# Screening films that contain sulfur for a given value of ionisation energy

The ionisation energy of 11 films that contain sulfur is calculated one by one with PBEsol in VASP 6.6.1 until one comes within 0.06 eV of 4.74 eV. Earlier calculations give the following band gap for each of the candidates.

| candidate | crystal structure | film | band gap (eV) |
|---|---|---|---|
| Ag3PS4(100) | Pmn2_1 | 15.1 Å | 1.573 |
| Ag3AsS4(100) | Pmn2_1 | 11.6 Å | 0.923 |
| HfSO(001) | P2_13 | 5.6 Å | 2.573 |
| Mg3Se2S(10-10) | P-3m1 | 13.1 Å | 0.699 |
| Hf2SN2(11-20) | P6_3/mmc | 7.1 Å | 1.788 |
| Mg4TeSeS2(11-20) | P3m1 | 8.4 Å | 2.452 |
| Ge5Te2Se2S(11-20) | R3m | 4.0 Å | 0.765 |
| OsS2(001) | Pa-3 | 8.4 Å | 0.502 |
| GeS(11-20) | R3m | 22.6 Å | 0.532 |
| MgZn2HgS4(11-20) | P3m1 | 5.9 Å | 2.201 |
| GePbSeS(100) | Pmn2_1 | 4.0 Å | 1.107 |

Earlier results for films that contain sulfur show that those with a larger band gap mostly have a higher ionisation energy. This guides the choice of the next candidate.

Starting with Mg4TeSeS2(11-20), the calculation gives 5.80 eV. This is above the target, and GePbSeS(100) is chosen next for its smaller band gap of 1.107 eV. It yields 4.75 eV. With this, the search has found the crystal it was looking for after two runs.